Adjusting biaxial strain in its plane in WMoS4 (single layer) until the mean nearest-neighbour distance matches the target

Target for WMoS4 (single layer): a mean nearest-neighbour distance of 2.416 Å, within 0.001 Å. I change the biaxial strain in its plane and calculate each setting with PBE in Quantum ESPRESSO 7.5. For this, I am restricted to runs at -1.5, -0.75, 0, +0.75 and +1.5 %.

Run 1 at 0 %: 2.414 Å. Result is too low. From physics, stretching a crystal usually moves its atoms apart. Next I ran +1.5 %, and it gave 2.424 Å. The results at 0 % and +1.5 % bracket the target. I ran +0.75 % between them and got 2.419 Å. I have to stop without a match. The target of 2.416 Å falls between the results for 0 % and +0.75 %, and no setting lies between those two. Neither result is close enough. 0 % comes nearest, at 2.414 Å. Interpolating linearly, the target would be reached at about +0.30 %.